Which of the 8 crystals of space group C2 has a band gap of 1.965 eV, to within 0.100 eV? Calculations with PBE in Quantum ESPRESSO 7.5 answer this, taking one candidate at a time. Structures: relaxed with r2SCAN prior to these calculations. Values of mean atomic mass, already known for all candidates, are as follows.

| candidate | mean atomic mass (u) |
|---|---|
| K2Hg3Ge2S8 | 72.1 |
| Ta2AsPO10 | 44.8 |
| HfTiSi3Ge | 63.9 |
| ZrTiSi3Ge | 49.3 |
| YScSi2O7 | 27.5 |
| ZrHfTi2Si6Ge2 | 56.6 |
| CdGe2SnO7 | 44.4 |
| Hf3Si3N8 | 52.3 |

Earlier results for crystals of space group C2 show that those with a higher mean atomic mass mostly have a smaller band gap. This guides the choice of the next candidate.

Calculation begins with YScSi2O7, which gives 4.739 eV. The value is above the target, which calls for a higher mean atomic mass. ZrTiSi3Ge, at 49.3 u, gives 0.000 eV. From a straight line through the two latest results, the mean atomic mass sought is about 40.3 u, so CdGe2SnO7, whose mean atomic mass of 44.4 u is nearest among those remaining, is calculated next. It gives 2.002 eV. The tolerance is met, and this crystal is the one looked for. The search took three runs.